The aim is to find the pressure that brings the volume per atom of Ga2InBN4 (Cm) to 10.191 Å³, to within 0.090 Å³. Calculations use MACE-MPA-0 in MACE. The available settings are 0, 5, 10 and 20 GPa, and runs are limited to these.

At 0 GPa, the first result is 11.044 Å³. It is known that pressure lowers the volume per atom. As the current value is too high, the search moves to 10 GPa and obtains 10.445 Å³. Still short of the target, though in the right direction, we continue to 20 GPa and get 9.981 Å³. No setting reaches the target. 10 GPa and 20 GPa are neighbours, and 10.191 Å³ lies between their results, yet neither falls within the tolerance. The closest is 20 GPa, with 9.981 Å³, and a straight line between the two results meets the target at about 15.5 GPa.